Among 12 single layers, we seek one with an ionisation energy of 5.35 eV, allowing a deviation of 0.05 eV. Each candidate is calculated separately with PBE, using VASP. The crystal structures used here had already been relaxed with PBEsol before these calculations were run.

The table below shows the band gap of every candidate, as known from earlier calculations.

| candidate | band gap (eV) |
|---|---|
| W2MoSe6 | 1.6 |
| GaInS2 | 2.1 |
| AlBr3 | 4.1 |
| SnBr2 | 2.2 |
| W2MoTe6 | 1.2 |
| ZrHfSe3S | 0.4 |
| W2MoO6 | 1.2 |
| W2MoS6 | 1.9 |
| IrBr3 | 1.8 |
| GeP | 1.7 |
| AlPS4 | 2.1 |
| SrSbSe2Cl | 0.4 |

For single layers, earlier results show that the band gap and the ionisation energy mostly rise together, with a larger band gap usually meaning a higher ionisation energy. This pattern guided which candidates were tried. The first candidate is SnBr2, which gives 6.34 eV. That result is too high, so the next candidate is a crystal with a smaller band gap: SrSbSe2Cl, whose band gap is 0.4 eV. It gives 5.36 eV. That result matches the target of 5.35 eV, so this crystal is the one that was sought.